This search goes through 16 crystals of space group R-3m looking for a density of 3.25 g/cm³ (tolerance 0.40 g/cm³). Each candidate is calculated on its own, using PET-OMAD-S in UPET 0.3.1.

Here is the mean atomic mass for every candidate, known before the search:

```
candidate	mean atomic mass (u)
ZnSiN2	30
LaOF	58
Nb5Al2C3	55
AgSn	113
NiRu	80
K4BeP2	32
RbCd4As3	95
LiSbTe2	96
CaMgO2	24
LuY2B6	46
Zn5Ga3	67
Ag5AsBr2	97
TiWN2	65
Zn6As3P	65
LiMoN2	33
NaHF2	15
```

The choice is guided by earlier results for crystals of space group R-3m, where a higher mean atomic mass mostly came with a higher density.

First candidate: NaHF2, with a density of 2.12 g/cm³.

Too low, so we chose ZnSiN2, with a higher mean atomic mass of 30 u. It gives 5.93 g/cm³.

Going by a linear estimate, the target sits at a mean atomic mass of about 19 u. We ran CaMgO2 (24 u), the closest left, and got 3.51 g/cm³.

This one fits 3.25 g/cm³ within the tolerance, so the search ends here after three runs.